### Which thickness of a film with (100) faces gives NbW2Si6 (C2/m) the density of states near the Fermi level I wanted

I wanted to find the thickness of a film with (100) faces at which NbW2Si6 (C2/m) has a density of states near the Fermi level of 0.60 states/eV per atom, give or take 0.02 states/eV per atom, and used PBE in VASP 6.6.1 to get there. The only settings I can do runs at are 4, 8, 12 and 16 Å.

First I tried 16 Å. That gives 0.44 states/eV per atom. A run at one limit of the range gave a value that is too low. The search can only move inward from there. Next comes 8 Å, with a result of 0.59 states/eV per atom. This is close enough to 0.60 states/eV per atom, so no further runs were needed.